Finding the biaxial strain in the (0001) plane that gives ZnCd2HgS4 (P3m1) the wanted strain normal to the plane

The question here is what biaxial strain in the (0001) plane brings the strain normal to the plane of ZnCd2HgS4 (P3m1) to 1.3 %, to within 0.1 %. Calculations with PBE in GPAW 26.7.0 answer it. For this check, the available settings are -1.6, -0.8, +0.8 and +1.6 %, so the answer has to come from one of those.

Run 1 at -0.8 % comes out at 0.6 %.

A crystal that is stretched in a plane usually gets thinner across it. Given that the value is too low, -1.6 % is the sensible next setting, and it gives 1.2 %. That is within the tolerance, so the search stops here.